Search over the biaxial strain in the (0001) plane for HfSe2 (CdI2 type), target band gap 0.70 eV, tolerance 0.01 eV. Method r2SCAN+rVV10, program VASP 6.6.1. Available settings for the runs: -0.75, 0, +0.75 and +1.5 %. No other values can be run.

First run at +1.5 %: 0.86 eV. The starting setting was the end of the available range, and its value was too high. The search can move in one direction only. Next: +0.75 %, giving 0.84 eV. The step was in the right direction but fell short. At -0.75 % the result is 0.70 eV. That meets the target 0.70 eV within tolerance. Search stopped after three runs.